This search goes through 12 crystals that contain lanthanum looking for a band gap of 3.52 eV (tolerance 0.20 eV). Each candidate is calculated on its own, using PBE in Quantum ESPRESSO. Before these calculations, all structures had been relaxed with PBEsol. The mean atomic mass of each candidate is already known:

```
candidate   structure  mean atomic mass (u)
LaYO3            P3m1                 55.16
La2Pd2Bi       P4/mbm                139.93
LaYH2O4            Pm                 36.73
La3Ti2N3O4      I-4m2                 51.54
La2YAlO6         Amm2                 48.97
CaLaSn5Pb        Pmmm                122.47
SrLaSn8          Amm2                117.62
LaYSi2O7           C2                 36.00
BaLaFe2O6       Fm-3m                 48.39
La2YTaO7         Cmmm                 59.97
LaY3O6             Cm                 50.16
LaSb5O12         R-3m                 52.21
```

Earlier results for crystals that contain lanthanum show that those with a higher mean atomic mass mostly have a smaller band gap, which helps pick the next candidate.

BaLaFe2O6 goes first and gives 0.00 eV. Too low, so we chose LaYSi2O7, with a lower mean atomic mass of 36.00 u. It gives 4.92 eV. Linear estimate: a mean atomic mass of about 39.53 u. The nearest remaining candidate is LaYH2O4 at 36.73 u, which gives 4.02 eV. After three runs, the search ends without a suitable crystal. By the guiding rule and what we've computed, its mean atomic mass should lie between 36.73 u and 48.39 u. No untried candidate does. The best we got was 4.02 eV, for LaYH2O4.